# RbIn2AgBr8 (P-1): finding the pressure that gives the wanted band gap

The task is to find the pressure that brings the band gap of RbIn2AgBr8 (P-1) to 1.308 eV, within 0.007 eV. Calculations with r2SCAN in VASP answer it. We restrict the search to 0, 1, 2 and 4 GPa, since the setup allows runs at these settings only.

We begin with a run at 0 GPa, which gives 1.277 eV.

At the outermost setting the first run gives a value that is too low. The remaining candidates all lie on one side, and the next run, with 1 GPa, gives 1.312 eV.

This lies within the tolerance, and the search closes after two runs.